At which share of Si replaced by C does the longitudinal speed of sound of Si (diamond) come to 14.03 km/s, within 0.40 km/s? Calculations with PBEsol in GPAW are used to answer this. The available settings were limited to 0, 62.5, 75 and 100 %.

Starting at 0 %, the calculation gives 8.70 km/s. Starting at the edge of the range produced a result that was too low. The search therefore continues on the one remaining side with 75 %, for which the calculation gives 13.85 km/s. Here the target of 14.03 km/s is met within the tolerance, after two runs in total.